Here we search for the biaxial strain in the (001) plane that brings the strain normal to the plane of CoNiIrSi6 (I4mm) to −2.0 %, to within 0.4 %. Each trial is a calculation with PBE in VASP 6.6.1. Only -3, -1.5, +1.5 and +3 % are available as settings for the runs, and any answer must be chosen from among them.

At −1.5 %, the starting point of the search, the result is 2.0 %. Because the current value is too high, we need to push it the other way. Here a basic physical fact helps: a crystal that is stretched in a plane usually gets thinner across it. Following it, we choose +3 % and obtain −3.8 %. Using a straight line through the last two points, we estimate that the target lies at about +1.6 %. The run at +1.5 %, the nearest available setting, yields −1.9 %. That result is close enough to the target, −2.0 %, and the search ends after three runs.